The question is at which pressure the mean nearest-neighbour distance of Al (fcc) reaches 2.798 Å, within 0.007 Å. I answered it with r2SCAN calculations in VASP. The setup allows runs at 0, 4, 8 and 16 GPa and at no other settings.

I started at 0 GPa, which gives 2.821 Å. The value so far is too high. Since pressure usually brings the atoms closer together, the next run was 8 GPa, which gave 2.753 Å. From a straight line through the last two points, the target falls at about 2.7 GPa. At 4 GPa, the nearest setting, the result is 2.784 Å. Between the neighbouring settings 0 GPa and 4 GPa, the result crosses 2.798 Å, but neither one is within the tolerance. So no available setting meets the target. The closest result is 2.784 Å, from 4 GPa. Linear interpolation puts 2.798 Å at about 2.5 GPa.

Below is each run mentioned so far, in the sequence in which it was carried out.

```
pressure (GPa)  mean nearest-neighbour distance (Å)
0                                             2.821
8                                             2.753
4                                             2.784
```